The biaxial strain in the (100) plane at which the density of Cu2HgI4 (I-42m) reaches 5.66 g/cm³, within 0.01 g/cm³, is sought by calculations with MACE-MPA-0 in MACE 0.3.16. No settings other than -2.4, -1.2, 0, +1.2 and +2.4 % were considered in the runs.

At 0 %, the first run yields 5.60 g/cm³.

It is known that stretching a crystal usually lowers its density. As the current value is too low, -1.2 % is run next and gives 5.66 g/cm³.

The target is thus met within the tolerance after two runs.